A target effective electron mass among crystals of two elements

The question here is which of 11 crystals of two elements has an effective electron mass of 1.477 mₑ, within 0.050 mₑ. The effective electron mass is calculated with r2SCAN in GPAW, one candidate at a time. The structures used here are not relaxed with the same method. They were relaxed earlier with r2SCAN+D3(BJ).

Earlier calculations give the band gap for every candidate, as shown in the following table.

\begin{tabular}{lrr}
\hline
candidate & structure & band gap (eV) \\
\hline
GaTe & C2/m & 1.312 \\
InTe & C2/m & 1.083 \\
BiF5 & P6\_3/mmc & 2.958 \\
AsI3 & R-3 & 2.372 \\
BaO & P4/nmm & 3.920 \\
AlTe & C2/m & 1.793 \\
SbF5 & P6\_3/mmc & 5.105 \\
HfCl4 & P2/c & 4.357 \\
PbO & P4/nmm & 1.538 \\
BrF3 & Cmc2\_1 & 2.696 \\
PtO2 & CdI2 type & 1.611 \\
\hline
\end{tabular}

For crystals of two elements, earlier results suggest that a larger band gap usually comes with a larger effective electron mass, and the search follows this.

The search begins with PtO2, and the result is 0.878 mₑ.

Since the value falls short of the target, BrF3 was taken next because of its larger band gap of 2.696 eV. The result is 1.444 mₑ.

This is the crystal we were looking for, and the search ends here.